The question is which strain along [0001] under uniaxial stress brings the mean nearest-neighbour distance of FeCo2Si6 (P-3m1) to 2.307 Å, within 0.001 Å. Calculations with PET-OMat-S in UPET 0.3.1 answer it. The available settings are -2, -1, 0, +1 and +2 %. No others can be run.

The search starts at 0 %. The result is 2.324 Å. So far the result is too high. Since stretching a crystal usually moves its atoms apart, the next setting is -2 %. It gave 2.307 Å. The result lies within the tolerance. No further runs are needed.